For BaZrO3 (cubic perovskite), we seek the biaxial strain in the (110) plane giving a band gap of 4.234 eV, with a tolerance of 0.020 eV, from TASK calculations carried out in GPAW. The calculations start from structures previously relaxed with PBE. Calculations are available only at 0, +0.8, +1.6 and +2.4 %.

The calculation at 0 %, the starting point, gives 4.357 eV. Because the first run, at the end of the range, produced a value above the target, the search continued on the only side left. The run at +1.6 % gave 4.174 eV.

The linear estimate from the last two runs places the target near +1.08 %. We run at +0.8 %, the closest available setting, and obtain 4.268 eV. Neither +0.8 % nor +1.6 % reaches 4.234 eV within the tolerance, although the two neighbouring settings bracket it. A linear fit through both results gives about +1.09 %. The best available setting is +0.8 %, with 4.268 eV.